## Tuning the density of NiSi (Pnma) by biaxial strain in the (010) plane

We looked for the biaxial strain in the (010) plane at which NiSi (Pnma) has a density of 6.10 g/cm³, to within 0.01 g/cm³, using PET-MAD-S 1.6 in UPET. Runs were only possible at -2.4, -1.6, -0.8 and 0 %.

At 0 %, the first calculation gave 6.04 g/cm³.

Because stretching a crystal usually lowers its density and the last result was too low, the next setting followed directly: -0.8 %. Its run gave 6.07 g/cm³.

The last two runs, joined by a straight line, pointed to about -1.60 %. The next run was at -1.6 %, the nearest available setting, and gave 6.10 g/cm³.

The value was within the tolerance, so we stopped after three runs.